Calculations with MACE-MPA-0+D3(BJ) in MACE 0.3.16 locate the biaxial strain in the (0001) plane at which the density of ZnCdO2 (P3m1) comes to 6.054 g/cm³, accepting a deviation of 0.009 g/cm³. We compute this quantity only at -1, 0, +1 and +2 %.

The search begins at 0 %, which yields 6.114 g/cm³.
The value so far is too high. Since stretching a crystal usually lowers its density, the next run uses +1 %, which gives 6.052 g/cm³.
The result meets the tolerance, and no further runs are needed.
The runs, interpolated, reach precisely 6.054 g/cm³ at approximately +0.97 %.